Tuning the lattice parameter b of Zn2PN3 (Cmc2_1) by share of P replaced by Sb

For Zn2PN3 (Cmc2_1), the share of P replaced by Sb is sought that gives a lattice parameter b of 5.493 Å to within 0.003 Å. Each setting is evaluated with HSE06 in the unnamed code. Runs can be carried out at 0, 8.33, 12.5 and 25 %, and at no other settings.

At 25 %, the initial calculation yields 5.522 Å. Because the opening run at the extreme end of the range already produced a value above the target, the search could move in one direction only. At 12.5 % the result was 5.493 Å. This lies within the tolerance, and the search ends.